**Finding the biaxial strain in the (0001) plane at which InCuO2 (R-3m) reaches a chosen maximum zone-centre phonon frequency without LO shift**

The aim here is to find the biaxial strain in the (0001) plane at which the maximum zone-centre phonon frequency without LO shift of InCuO2 (R-3m) reaches 648.3 cm⁻¹, within 0.4 cm⁻¹. This is done with calculations using PET-OMAD-S in UPET. Only a fixed set of settings is available for the runs, namely 0, +0.75, +1.5 and +2.25 %.

At +1.5 %, the first calculation gives 645.5 cm⁻¹. This is too low, and one run alone does not show which way to go, so a second run is made at +0.75 %. It gives 648.3 cm⁻¹. This meets the target of 648.3 cm⁻¹ within the tolerance, and the search ends.